# Search for the share of Al replaced by In that gives AlSb (zinc blende) a target band gap

Sought: the share of Al replaced by In at which the band gap of AlSb (zinc blende) reaches 0.86 eV, within 0.06 eV. This is answered by calculations with PBEsol in FLEUR. Calculations are possible at 0, 25, 50 and 100 % and at no other setting.

A first run at 100 % gives 0.00 eV. An extreme setting was used first and produced a result below the target. Only one side of the range is left to search. 25 % gave 0.84 eV. With this, the target of 0.86 eV is matched within the tolerance. The search ends here.